Question for this entry: at which strain along [001] under uniaxial stress does the uniaxial stress of Sr2NbRuO6 (P4/mmm) come to 2.2 GPa (within 0.4 GPa)? I answer it with SevenNet-0 runs in SevenNet 0.13.0. Runs are possible at -2, -1, +1 and +2 % and at no other setting.

I started at −1 % and got −1.9 GPa. So far the result is too low. I know that more stretching needs more tensile stress, so the next setting to try was +1 %. It gave 1.9 GPa. Good enough: the result is within tolerance, and I made two runs in total.